# Selecting from crystals that contain titanium by their densities of states near the Fermi level

Calculations with PBE, carried out in VASP for one candidate after another, are used to find which of 9 crystals that contain titanium has a density of states near the Fermi level of 0.37 states/eV per atom within 0.01 states/eV per atom. The table that follows lists the mean nearest-neighbour distance of each candidate, taken from earlier calculations.

| candidate | structure | mean nearest-neighbour distance (Å) |
|---|---|---|
| TiAl3Ni2 | P-3m1 | 2.558 |
| TiCu | P4/nmm | 2.606 |
| Ti4Ge3C | Pm | 2.218 |
| Ti2P4Se | P-6m2 | 2.375 |
| Y2TiAlO6 | P4/mmm | 2.027 |
| Ti2NiCuO6 | R3 | 1.921 |
| YTiO3 | R-3c | 2.067 |
| Ti3Ge2SnC2 | P3m1 | 2.232 |
| ZrTi2VSi4 | Pmmm | 2.590 |

Previous results for crystals that contain titanium indicate that a larger mean nearest-neighbour distance mostly comes with a higher density of states near the Fermi level. Candidates are chosen with this in mind.

The search starts with Ti3Ge2SnC2. Its density of states near the Fermi level is 0.51 states/eV per atom. With the last value too high, Y2TiAlO6 is taken next, as its mean nearest-neighbour distance (2.027 Å) is smaller. The calculation yields 0.32 states/eV per atom. According to a straight line through the two most recent results, the target corresponds to a mean nearest-neighbour distance of about 2.081 Å. Of the crystals not yet calculated, YTiO3, with 2.067 Å, lies nearest, and it gives 0.37 states/eV per atom. Here the target of 0.37 states/eV per atom is met, and the crystal in question has been found after three runs.